Among 14 crystals of space group R3m that contain phosphorus, the target is a formation energy of -0.36 eV/atom to within 0.01 eV/atom. Calculations use r2SCAN+D4 in the unnamed code and treat one candidate at a time. The table below lists the mean nearest-neighbour distance of every candidate, taken from earlier calculations.

```json
[
  {"candidate": "Al2AsP", "mean nearest-neighbour distance (Å)": 2.3873},
  {"candidate": "In5SbAsP3", "mean nearest-neighbour distance (Å)": 2.5898},
  {"candidate": "Al2Ga3As4P", "mean nearest-neighbour distance (Å)": 2.4170},
  {"candidate": "AgBiPI", "mean nearest-neighbour distance (Å)": 2.8336},
  {"candidate": "In2AsP", "mean nearest-neighbour distance (Å)": 2.5726},
  {"candidate": "Ga2In5P7", "mean nearest-neighbour distance (Å)": 2.4672},
  {"candidate": "Ga7As6P", "mean nearest-neighbour distance (Å)": 2.4215},
  {"candidate": "Ga5As2P3", "mean nearest-neighbour distance (Å)": 2.3681},
  {"candidate": "In7As6P", "mean nearest-neighbour distance (Å)": 2.6160},
  {"candidate": "Ga5SbAsP3", "mean nearest-neighbour distance (Å)": 2.3916},
  {"candidate": "Cd2PCl", "mean nearest-neighbour distance (Å)": 2.5301},
  {"candidate": "Al4SbAs2P", "mean nearest-neighbour distance (Å)": 2.4463},
  {"candidate": "Al5As2P3", "mean nearest-neighbour distance (Å)": 2.3811},
  {"candidate": "Ga2AsP", "mean nearest-neighbour distance (Å)": 2.3749}
]
```

Earlier results for crystals of space group R3m that contain phosphorus show that those with a larger mean nearest-neighbour distance mostly have a higher formation energy. This guides the choice of candidates.

1. The search begins with Cd2PCl, which gives -0.50 eV/atom.
2. The result falls short of the target. Moving to a larger mean nearest-neighbour distance, we take In5SbAsP3 (2.5898 Å), which gives -0.30 eV/atom.
3. A straight line through the last two results puts the target at a mean nearest-neighbour distance of about 2.5719 Å. Of the remaining crystals, In2AsP comes nearest (2.5726 Å) and gives -0.37 eV/atom.

This value matches the target of -0.36 eV/atom within the tolerance, so the search ends with this crystal.